Sought is a crystal among 13 bismuth-doped crystals that contain sulfur whose change in volume per atom lies within 0.20 % of 3.55 %. Calculations use PBE in VASP, one candidate after another.

Earlier calculations give the following values of distance to the site's neighbours for the candidates.

| candidate | crystal structure | defect | mean distance to neighbours (Å) |
|---|---|---|---|
| ZnCdSeS | P3m1 | Bi-doped, cell of 32 atoms | 2.78 |
| Au2S | Pn-3m | Bi-doped, cell of 24 atoms | 2.67 |
| LiAuS | Fddd | Bi-doped, cell of 24 atoms | 2.87 |
| PdPtS2 | Pmm2 | Bi-doped, cell of 24 atoms | 2.73 |
| CdPb2SeS2 | P3m1 | Bi-doped, cell of 24 atoms | 2.92 |
| Sn2SeS3 | Ima2 | Bi-doped, cell of 24 atoms | 2.81 |
| SnPbSeS | Pmm2 | Bi-doped, cell of 32 atoms | 3.15 |
| La2SnS5 | Pbam | Bi-doped, cell of 32 atoms | 2.78 |
| TiSnS4 | Imma | Bi-doped, cell of 36 atoms | 2.78 |
| Ag3AsS4 | P-43m | Bi-doped, cell of 32 atoms | 2.63 |
| HfSn3S8 | R-3m | Bi-doped, cell of 24 atoms | 2.75 |
| Pb3TeSeS | P3m1 | Bi-doped, cell of 24 atoms | 3.22 |
| Cd2SeSO8 | Pm | Bi-doped, cell of 24 atoms | 2.41 |

Since earlier results for bismuth-doped crystals that contain sulfur mostly pair a larger distance to the site's neighbours with a smaller change in volume per atom, this trend directs the search. First comes Bi-doped ZnCdSeS. Its change in volume per atom is 1.56 %. Below the target: a smaller distance to the site's neighbours is needed, and Bi-doped Ag3AsS4, at 2.63 Å, gives 2.64 %. Next comes Bi-doped Cd2SeSO8, whose distance to the site's neighbours of 2.41 Å is nearest to 2.50 Å, where a straight line through the last two results reaches the target. It gives 4.96 %. Answer: none of the remaining candidates. To reach the target of 3.55 %, the wanted crystal would need a distance to the site's neighbours from 2.41 Å to 2.63 Å, judging by the results so far and the rule used in the search. No untried candidate lies in that range. The nearest result came from Bi-doped Ag3AsS4, at 2.64 %.